At which biaxial strain in the (100) plane does the band gap of ZrSnPb2O6 (Amm2) come to 2.21 eV, within 0.01 eV? I settle this with LDA calculations in CP2K. The crystal structures were relaxed beforehand with r2SCAN. I can run the calculations only at the following settings: -3, -2, -1 and 0 %.

The first run, at 0 %, gives 2.08 eV. Because the starting setting was already at the edge of the range and its result was too low, the search can only move in one direction. I take -1 % and obtain 2.21 eV. This is close enough to 2.21 eV, so no further run is needed.